The volume per atom of GaAlN2 (R-3m) depends on the biaxial strain in the (0001) plane. We look for the biaxial strain in the (0001) plane at which it equals 9.01 Å³, within 0.03 Å³. All runs use PBEsol in VASP. Only the settings -2, -1, 0, +1 and +2 % are available for the calculations.

We begin at -2 %. The result is 8.55 Å³. The value so far is too low. We know that stretching a crystal usually gives it more volume. This tells us which side to search. The next setting is 0 %, and it gives 8.85 Å³. From the last two points, a straight line predicts the target at roughly +1.1 %. We choose +1 %, which is closest. The result is 9.01 Å³. That is close enough to 9.01 Å³. No further run is needed.